### Screening crystals of four elements by density

Which of 11 crystals of four elements has a density of 3.8 g/cm³, within 0.3 g/cm³? We calculate the density for one candidate at a time, with PBEsol in VASP.

The mean atomic mass of every candidate is already known. The table lists it.

```
candidate,mean atomic mass (u)
Li4Al3GaC4 (P-43m),19
AlCd2AgSe4 (I-42m),84
MgGa2SiAs4 (Ama2),61
TaNbMo2Si4 (Pmmm),72
Zn2CdSeS2 (Imm2),64
Ba2TaAlO6 (Fm-3m),58
Al2Ga2Sb3As (Pm),79
HfTaV2Ge2 (P4mm),101
Co4CuPt3O8 (R-3m),63
Al4SbAs2P (Aem2),51
Ti2FeSe2S2 (C2/m),53
```

Earlier results for crystals of four elements show that those with a higher mean atomic mass mostly have a higher density. We use this to guide the choice. Candidate one is Ba2TaAlO6. The calculation gives 7.6 g/cm³. The result lies above the target. The next candidate needs a lower mean atomic mass. We take Li4Al3GaC4 (19 u) and get 3.2 g/cm³. Below the target. Next comes Al4SbAs2P, with a higher mean atomic mass of 51 u. It gives 3.6 g/cm³. Al4SbAs2P meets the target with 3.6 g/cm³. The search takes three runs.